The target is a density of 10.1 g/cm³, with a tolerance of 0.3 g/cm³, among 14 crystals that contain molybdenum. Each candidate is calculated separately with EAM in LAMMPS 22 Jul 2025.

The table below gives the known mean atomic mass of each candidate.

```
candidate  structure  mean atomic mass (u)
TiMo4           Fmmm                 86.33
TaMo2      CdI2 type                124.28
WMo           P2_1/m                139.90
TaMo3          Pm-3n                117.20
CoMo            R-3m                 77.44
TaMo       CsCl type                138.45
Fe8W3Mo         P3m1                 91.19
TaW12Mo          P-1                177.36
Ag3Mo5          C2/m                100.42
Ti3Mo5          C2/m                 77.92
FeMo            Cmme                 75.90
TiMo7           C2/m                 89.94
AgMo5           P2/m                 97.94
FePt2Mo       P4/mmm                135.49
```

The choice follows a trend seen in earlier results for crystals that contain molybdenum: those with a higher mean atomic mass mostly have a higher density as well. I started with TaMo2 and got a density of 12.7 g/cm³. Too high. The next candidate is AgMo5, whose mean atomic mass is lower at 97.94 u, and it gives 10.1 g/cm³. That is within the tolerance, so this crystal is the one being looked for.